## Memo: density requirement and candidate selection among crystals of two elements

Question: which of 12 crystals of two elements has a density of 3.89 g/cm³, within 0.20 g/cm³? The density is calculated for one candidate at a time with PBEsol in Quantum ESPRESSO.

Already available for all candidates is the mean atomic mass, shown below.

| candidate | structure | mean atomic mass (u) |
|---|---|---|
| Al2O3 | Pbcn | 20.4 |
| CrCo2 | I4/mmm | 56.6 |
| ZrCd3 | Cu3Au type | 107.1 |
| Mg5Al3 | Amm2 | 25.3 |
| HgO | wurtzite | 108.3 |
| NbGe | zinc blende | 82.8 |
| BaH2 | fluorite | 46.4 |
| ZrP2 | P6/mmm | 51.1 |
| InCu | R-3m | 89.2 |
| NiCu5 | Cmmm | 62.7 |
| NbB2 | P6/mmm | 38.2 |
| AlPb | R-3m | 117.1 |

Guided by earlier results for crystals of two elements, where a higher mean atomic mass mostly came with a higher density, the search picks candidates accordingly. A first calculation for ZrP2 returns 5.33 g/cm³. With the result too high, the search moves to NbB2, whose mean atomic mass is 38.2 u, a lower value. It yields 6.97 g/cm³. NbB2 goes against the rule of thumb, showing that mean atomic mass does not fully determine the result. Further candidates follow. With the result too high, the search moves to Al2O3, whose mean atomic mass is 20.4 u, a lower value. It yields 4.03 g/cm³. The crystal meets the requirement, so no further candidates are checked. Total: three runs.